For Mg4CdO5 (I-4m2), the biaxial strain in the (001) plane giving a volume per atom of 12.769 Å³, within 0.005 Å³, is located through PBEsol calculations in VASP. Calculations can be set up at -0.8, 0, +0.8 and +1.6 % and at no other settings.

At 0 %, the result is 12.712 Å³.

Stretching a crystal usually gives it more volume. As the value is too low, +0.8 % is the next setting to try. It gives 12.748 Å³.

The last two runs, joined by a straight line, meet the target at roughly +1.27 %. The next run is at +1.6 %: 12.771 Å³.

That meets the target within the tolerance. The search stops here after three runs.